The question here is at which share of Ge replaced by C the volume per atom of Si3Ge4Sn (Amm2) comes to 11.95 Å³, to within 0.50 Å³. Calculations with PBE in GPAW are used to find it. We are restricted here to a fixed set of settings, namely 0, 37.5, 62.5, 87.5 and 100 %.

At 62.5 %, the first calculation yields 15.61 Å³. Since the result is too high and one run does not show which way to move, a second run follows at 37.5 %. It yields 18.66 Å³.

Fitting a straight line to the last two points, we expect the target at roughly 92 %. The closest available choice, 87.5 %, yields 13.14 Å³. By a linear estimate through the last two runs, the target lies near 98 %. The run at 100 %, the nearest available setting, gives 11.90 Å³. This is within the tolerance, so the search ends here.